Looking through crystals that contain indium for the right band gap

Which of 10 crystals that contain indium has a band gap of 0.586 eV, to within 0.070 eV? We calculate the band gap for one candidate at a time, using rSCAN in GPAW 26.7.0. Note for beginners: the structures were not relaxed with the same method. That step was done beforehand with r2SCAN. The following table gives the mean atomic mass of each candidate. These values are already known.

```
candidate          mean atomic mass (u)
In3Au (Fm-3m)                     135.4
ScAl2In3N6 (Cm)                    44.0
Al2InAsP2 (Imm2)                   50.9
GaInSbAs (Pmm2)                    95.3
Zr2InB (P6_3/mmc)                  77.0
GaIn5As3P3 (P3m1)                  80.1
Sc2AlInN4 (P3m1)                   36.0
InW3 (Fm-3m)                      166.6
ScInS2 (R-3m)                      56.0
In5As3P2 (Imm2)                    86.1
```

We can use earlier results for crystals that contain indium here: those with a higher mean atomic mass mostly have a smaller band gap, so this guides the choice.

1. The search starts with ScAl2In3N6, for which we obtain 1.661 eV.
2. We are above the target, so we go to GaInSbAs, whose mean atomic mass is higher at 95.3 u. This gives 0.000 eV.
3. Using a linear estimate from the last two results, the target should lie at a mean atomic mass of about 77.2 u. The nearest candidate left is Zr2InB, at 77.0 u, which gives 0.000 eV.
4. Since the value is too low, we look for a lower mean atomic mass. Al2InAsP2 has 50.9 u, and its result is 1.531 eV.
5. Fitting a straight line to the last two results, we expect the target near a mean atomic mass of 67.0 u. We try ScInS2, the nearest remaining candidate at 56.0 u, and get 0.614 eV.

This is close enough, so this crystal is our answer after five runs.